Calculations with MACE 0.3.16 at the MACE-MPA-0 level are employed to determine the share of Al replaced by Ga at which the shear modulus of Al4CO4 (Cmc2_1) equals 48.68 GPa within 0.70 GPa. Because runs can be performed only at 37.5, 50, 87.5 and 100 %, the discussion that follows is confined to these settings.

A calculation at 37.5 % provides the starting value of 54.23 GPa.

A value that is too high at the very end of the range leaves only the settings on one side to be tried, and the search accordingly moved to 87.5 %, where the result was 41.72 GPa.

On a linear estimate the target lies at about 60 %, and at 50 %, the nearest setting available, one obtains 48.94 GPa.

Since this meets the target of 48.68 GPa within the tolerance, the search ended here, having required three runs in all.

For reference, the table below lists every run discussed so far, arranged in the sequence in which it was performed.

| share replaced (%) | shear modulus (GPa) |
|---|---|
| 37.5 | 54.23 |
| 87.5 | 41.72 |
| 50 | 48.94 |